# Finding a crystal with a given Young's modulus among crystals of space group Pmm2 that contain silver

Which of 11 crystals of space group Pmm2 that contain silver has a Young's modulus of 113.06 GPa, within 6.00 GPa? The Young's modulus is calculated for one candidate at a time with PET-OMat-S in UPET 0.3.1. From earlier calculations, the candidates have the following mean nearest-neighbour distances:

```
candidate    mean nearest-neighbour distance (Å)
Cu4Ag3Rh                                  2.6427
CoCu4Ag3                                  2.6327
Cu2AgSn                                   2.7487
ZnFeNiAg                                  2.5913
AgIrW2                                    2.7861
Zn3Ag3Sn2                                 2.8271
In2Ni3Cu2Ag                               2.6126
Cu3Ag3Sn2                                 2.7807
Ni3Cu2AgSn2                               2.6388
AgPtMo2                                   2.7447
Zn3Ag3Ge2                                 2.7965
```

Earlier calculations on crystals of space group Pmm2 that contain silver show mean nearest-neighbour distances and Young's moduli mostly moving in opposite directions: a larger mean nearest-neighbour distance tends to come with a lower Young's modulus. The search relies on this.

1. We begin with Cu3Ag3Sn2. Its Young's modulus comes out as 47.42 GPa.
2. The result lies below the target. A crystal with a smaller mean nearest-neighbour distance comes next, Cu2AgSn (2.7487 Å), and gives 67.44 GPa.
3. To raise the value, the next choice has a smaller mean nearest-neighbour distance: Cu4Ag3Rh, with 2.6427 Å, giving 95.35 GPa.
4. This is too low, so the next candidate has a smaller mean nearest-neighbour distance: In2Ni3Cu2Ag, at 2.6126 Å. It gives 105.57 GPa.
5. The last result is below the target, so ZnFeNiAg follows, whose mean nearest-neighbour distance of 2.5913 Å is smaller. It yields 114.58 GPa.

With this result, the crystal fits the target of 113.06 GPa, and no further candidates are needed. The search took five runs.